Si3Ge4Sn3C2 (Pmm2): volume per atom controlled by biaxial strain in the (100) plane

We look for the biaxial strain in the (100) plane that brings the volume per atom of Si3Ge4Sn3C2 (Pmm2) to 20.26 Å³, within 0.04 Å³, using PBEsol calculations in GPAW 26.7.0. Runs are possible only at the following settings: -2, -1, 0, +1 and +2 %.

A first run at 0 % yields 19.88 Å³. The result so far is too low. As stretching a crystal usually gives it more volume, the search moves to +1 %, which yields 20.10 Å³. By a straight line through the last two points, the target lies at about +1.7 %. +2 % is nearest and gives 20.28 Å³. The result is close enough to 20.26 Å³, and the search is complete after three runs.

The runs above, listed in the order in which they were carried out:

| strain (%) | volume per atom (Å³) |
|---|---|
| 0 | 19.88 |
| 1 | 20.10 |
| 2 | 20.28 |